Here the question is at what biaxial strain in the (001) plane the volume per atom of CdHg4Te5 (I-4m2) comes to 36.910 Å³ within 0.050 Å³, and it is answered by PET-OMat-S calculations run in UPET. At -3.6, -2.4, -1.2 and 0 %, and at no other setting, runs could be performed.

Starting at -3.6 %, the calculation yields 35.893 Å³. So far the result is too low, and stretching a crystal usually gives it more volume. The search therefore moves to -1.2 %, where the value is 36.553 Å³. A linear estimate from the last two points puts the target near +0.1 %, so the next run is at 0 %, the closest available setting. It yields 36.930 Å³. This lies within the tolerance, so the search ends here.